Using HISS in the unnamed code, we search for the pressure that gives CS2 (Pbcn) a band gap of 4.44 eV, within 0.04 eV. Before these calculations, the structures were relaxed with a different method, HSE06+D3. Calculations were possible only at 0, 0.5, 1, 1.5 and 2 GPa.

We start at 2 GPa, which gives 3.65 eV. Our first run used the outermost setting there is, and the value it gave is too low. That leaves just one side to explore, so we move on to 1 GPa, which yields 3.94 eV. We are closer, but not there yet, so we continue in the same direction to 0.5 GPa, which gives 4.14 eV. From the last two runs, a linear estimate gives about -0.25 GPa. We take the nearest available setting, 0 GPa, and obtain 4.43 eV. With this result inside the tolerance, we can stop the search.